Value of the biaxial strain in the (010) plane for a chosen band gap in LaSO (Cmce)

Which biaxial strain in the (010) plane gives LaSO (Cmce) a band gap of 3.467 eV, within 0.007 eV? Runs with PBE0@PBE in GPAW settle the question. The geometries used here had been relaxed with r2SCAN. Calculations are available only at the following settings: -3.6, -2.4, -1.2 and 0 %.

The search begins at 0 %, with a result of 3.336 eV. Because the first setting lay at the limit of the range and the value came out too low, only one side is left to search. The run at -1.2 % gives 3.375 eV. A linear estimate from the last two runs points to about -4.0 %. The closest setting available is -3.6 %, which gives 3.470 eV. The value falls inside the tolerance around the target, 3.467 eV, and the search ends.